# Finding the biaxial strain in the (001) plane that gives La2TiO5 (Pnma) a chosen density

Calculations in UPET 0.3.1 with PET-MAD-S 1.6 are used here. They should find the biaxial strain in the (001) plane at which La2TiO5 (Pnma) reaches a density of 5.440 g/cm³, within 0.008 g/cm³. The choice of settings is fixed. Calculations can be done at -2, -1, 0, +1 and +2 %, and at no other values.

The first run, at +1 %, gives 5.396 g/cm³. We know that stretching a crystal usually lowers its density. The current value is too low. This points to −1 % as the next setting. The result is 5.480 g/cm³.

Draw a straight line through the last two results. It hits the target at about 0.0 %. We run the nearest setting, 0 %, and get 5.442 g/cm³. The result matches 5.440 g/cm³ within the tolerance. We stop here.